This search targets a lattice parameter c of 10.27 Å, within 0.01 Å, for Hf3WO8 (P-4m2), varying the share of Hf replaced by Zr. All runs use PBE in CP2K 2026.2. Calculations are available only at the following settings: 0, 33.3, 66.7 and 100 %.

The first run, at 0 %, gives 10.19 Å. The first run used the extreme setting at one end of the available range, and its value was already too low. Only settings on one side of it could therefore raise the value, and the next run used 33.3 %, which gave 10.23 Å. The linear estimate from the last two runs is about 67 %. The run is made at 66.7 %, the nearest available setting, and gives 10.25 Å. Not far enough yet, though in the right direction. At 100 %, further along, the result is 10.28 Å. The result agrees with the target of 10.27 Å within the tolerance, so no further runs were made. Between the runs, the interpolated setting for exactly 10.27 Å is about 88.9 %.